## Crystals of four elements screened for a given transverse speed of sound

Calculations with optPBE-vdW in VASP were run one candidate at a time to find which of 9 crystals of four elements had a transverse speed of sound of 5.890 km/s, within 0.090 km/s.

We started from the volume per atom of the candidates, which earlier calculations had already provided, as given below.

```
candidate   structure  volume per atom (Å³)
ScIn2Cu3O6       C2/m                 14.00
KLiTa2O6        Fm-3m                 12.81
NaZn2AlTe4      I-42m                 32.43
TaNbBi2O8          P2                 13.73
ZnAlSeN           R3m                 16.17
Sn4TeSeS6         R3m                 26.22
Zn2AlAgTe4      I-42m                 30.88
Sc2InCu3O6       C2/m                 13.58
SiBPN4             R3                 11.96
```

Earlier results for crystals of four elements showed that those with a larger volume per atom mostly had a lower transverse speed of sound, and this guided the choice of candidates.

First, TaNbBi2O8 was calculated, giving a transverse speed of sound of 2.460 km/s.

The result was below the target, and we moved to a smaller volume per atom with SiBPN4 (11.96 Å³), which gave 5.894 km/s.

With this result close enough to 5.890 km/s, the search among the crystals was complete.